Using PBE in GPAW 26.7.0, we calculate the volume per atom of 8 crystals that contain bromine one by one until we find a volume per atom of 31.7 Å³ within 0.5 Å³. Below is the mean atomic mass of each candidate, known before the search starts.

```
candidate	mean atomic mass (u)
CsGeBr3 (R3m)	89
K2MoBr3Cl3 (R3m)	58
Cu3AgBr4 (P-43m)	77
CsSnBr2Cl (P4/mmm)	89
Cs3BiSbBr9 (P3m1)	103
Ti2PBr (P-6m2)	52
Ba2MgBr6 (P-3m1)	86
NaSr2CBr (P4mm)	58
```

Earlier results for crystals that contain bromine show that those with a higher mean atomic mass mostly have a larger volume per atom. We use this to decide which candidate to try next.

1. Starting with CsGeBr3, we find a volume per atom of 38.7 Å³.
2. That is too high, so the next candidate has a lower mean atomic mass: Cu3AgBr4, with 77 u. It gives 25.5 Å³.
3. From the last two results, a linear estimate gives a mean atomic mass of about 83 u. Among the crystals not yet calculated, Ba2MgBr6 is closest with 86 u. Its result is 35.2 Å³.

The search ends here without a match. From the results so far and the rule we used to guide the search, the crystal we want should have a mean atomic mass between 77 u and 86 u, but none of the untried candidates falls in that range. The closest result was that of Ba2MgBr6, at 35.2 Å³.